Goal: find the share of Ru replaced by Ni that gives AlRu (CsCl type) a volume per atom of 13.54 Å³, to within 0.08 Å³. Each run is a PET-OMat-S calculation in UPET 0.3.1. The search is limited to 0, 25, 50, 75 and 100 %. Runs at other settings are not possible.

We start at 50 %. The result is 12.78 Å³. This is too low. One run does not show which way to go, so we try 75 %. It gives 12.44 Å³. Going this way does not help. At 25 %, on the other side, the result is 13.18 Å³. From the last two runs, a straight line hits the target at roughly 1 %. At 0 %, the closest setting, the result is 13.57 Å³. This is within the tolerance, so the search ends.